Which of 9 crystals that contain nitrogen reaches a density of states near the Fermi level of 0.515 states/eV per atom, within 0.020 states/eV per atom? We answer this with optPBE-vdW in VASP, calculating one candidate at a time.

Earlier calculations supply these values of the mean nearest-neighbour distance for the candidates:

```
candidate          mean nearest-neighbour distance (Å)
TiTa3N2 (P3m1)                                   2.168
La2PN (P4/nmm)                                   2.542
TiNbN2 (R-3m)                                    2.154
Ta3VN2 (P3m1)                                    2.141
ZrTiW2N2 (Amm2)                                  2.069
ZrHfN2 (P6_3/mmc)                                2.264
TiMoN2 (R-3m)                                    2.129
La2AsN (P4/nmm)                                  2.576
ZrNbW2N2 (Amm2)                                  2.093
```

For crystals that contain nitrogen, earlier results link a larger mean nearest-neighbour distance to a lower density of states near the Fermi level in most cases, and the choice of the next candidate follows this trend.

The first candidate is TiTa3N2, with a density of states near the Fermi level of 0.443 states/eV per atom.

Since the value is too low, we move to a smaller mean nearest-neighbour distance and calculate ZrNbW2N2 (2.093 Å), which yields 0.634 states/eV per atom.

From a straight line through the last two points, the target lies at a mean nearest-neighbour distance near 2.140 Å. The nearest remaining crystal, Ta3VN2 at 2.141 Å, returns 0.525 states/eV per atom.

This crystal reaches the target of 0.515 states/eV per atom within the tolerance, and the search stops.